Target: lattice parameter a of 5.4122 Å for Li2BiSbO6 (P4/m), within 0.0080 Å. Setting to vary: pressure. Calculations with PBE in VASP. Settings are limited to 0, 3, 6, 9 and 12 GPa. Other values cannot be run.

Initial setting 12 GPa. Got 5.3744 Å.

9 GPa is next, because pressure usually shortens the lattice parameters and the value so far is too low. It gives 5.4091 Å.

That is within the tolerance. We stop here.